Which of these 11 crystals of space group Cm has an effective hole mass of 1.5 mₑ, give or take 0.1 mₑ? We work through them one by one with r2SCAN runs in the unnamed code. The structures used here were relaxed with PBE first. For a start, here is the band gap of each candidate from earlier calculations.

\begin{tabular}{lr}
\hline
candidate & band gap (eV) \\
\hline
Sc3AlGa2N6 & 2.857 \\
Si2SnC3 & 1.212 \\
AlGa2In3P6 & 1.235 \\
Na4SiGeS4O2 & 3.059 \\
ZnCdGe2O4 & 1.248 \\
GaAlAs2 & 1.284 \\
Al3Ga2As2P3 & 1.862 \\
Al5Sb2As2P & 1.278 \\
Na4SiGeS6 & 2.651 \\
GaAlSb2 & 0.628 \\
TiSiC2 & 1.210 \\
\hline
\end{tabular}

For crystals of space group Cm, past results show band gap and effective hole mass mostly rising together: a larger band gap, a larger effective hole mass. That steers the search.

1. GaAlAs2 goes first and gives 0.2 mₑ.
2. Too low, so we chose Na4SiGeS4O2, with a larger band gap of 3.059 eV. It gives 1.8 mₑ.
3. The linear estimate points to a band gap of about 2.726 eV. Closest among the rest is Na4SiGeS6, with 2.651 eV. Result: 1.5 mₑ.

So this crystal is the one the search was after. Done after three runs.